### Looking through crystals of three elements for a wanted volume per atom

Candidates: 9 crystals of three elements. Wanted: a volume per atom of 29.37 Å³, allowing 0.80 Å³. Each is calculated in turn with PET-MAD-S 1.6 in UPET 0.3.1.

Before starting, the mean atomic mass of each crystal is available, as follows.

\begin{tabular}{lr}
\hline
candidate & mean atomic mass (u) \\
\hline
NaAg4I5 (C2/m) & 108.90 \\
Cd2IBr3 (P-6m2) & 98.57 \\
AlHO2 (Pa-3) & 15.00 \\
GaBiN2 (R-3m) & 76.68 \\
ScAlAg2 (Heusler) & 71.92 \\
Na2CO3 (P6\_3/mcm) & 17.66 \\
GaIn2As3 (P3m1) & 87.35 \\
BaSn2P2 (I4/mmm) & 87.34 \\
CaMoO4 (I4\_1/a) & 33.34 \\
\hline
\end{tabular}

Past results for crystals of three elements: where the mean atomic mass is higher, the volume per atom is mostly larger too. Choosing candidates on that basis.

1. The first crystal calculated is Na2CO3, giving 10.69 Å³.
2. Going to a higher mean atomic mass because the value is too low: GaBiN2, mean atomic mass 76.68 u, result 12.78 Å³.
3. Since the last result is too low, tried NaAg4I5 (a higher mean atomic mass, 108.90 u) and got 29.81 Å³.

Match found: this is the crystal that was looked for. Search closed.